# Which shear strain between [001] and [110] gives TiCoAs (half-Heusler) the band gap I wanted

To find the shear strain between [001] and [110] that brings the band gap of TiCoAs (half-Heusler) to 1.168 eV (within 0.009 eV), I ran a series of PBEsol calculations in VASP 6.6.1. Keep in mind that I can only compute at 0, +1.5, +3 and +4.5 %.

At 0 % the first calculation gives 1.350 eV. With the first run placed at one end of the range of settings and its result too high, all remaining candidates lie on a single side. Among them, +1.5 % comes next, and it gives 1.297 eV. A straight line through the last two runs reaches the target at about +5.2 %. The nearest setting I can use is +4.5 %, which gives 1.172 eV. That falls inside the tolerance, and the search took three runs in total.